YB2 (P6/mmm): volume per atom against share of Y replaced by Sc

At which share of Y replaced by Sc does the volume per atom of YB2 (P6/mmm) come to 11.31 Å³? The answer is found by calculations with PBEsol in GPAW 26.7.0. A deviation of up to 0.10 Å³ is accepted. Only the settings 0, 25, 50, 75 and 100 % are available for runs.

Run one uses 75 %. It yields 10.35 Å³. The value is too low. One run is not enough to know which way to go. A second run at 50 % provides this. It gives 10.85 Å³.

The last two results define a straight line. This line meets the target at about 27 %. The next run uses the nearest setting, 25 %, and gives 11.33 Å³. The result is close enough to the target. The search finishes after three runs.